### Which biaxial strain in the (001) plane brings the volume per atom of Si5Ge3 (Pmm2) to its target value

For Si5Ge3 (Pmm2) we set out to find the biaxial strain in the (001) plane at which its volume per atom reaches 22.5 Å³, within 0.1 Å³, by calculation with SevenNet-0 in SevenNet. The calculations could only be carried out at 0, +1.5, +3 and +4.5 %, so the answer has to be read from these settings.

We began at +3 % and obtained 22.2 Å³. The value obtained so far was too low, and since stretching a crystal usually gives it more volume, the search moved to +4.5 %, which gave 22.5 Å³. The result matches the target of 22.5 Å³ within the tolerance, and with two runs made the search was finished.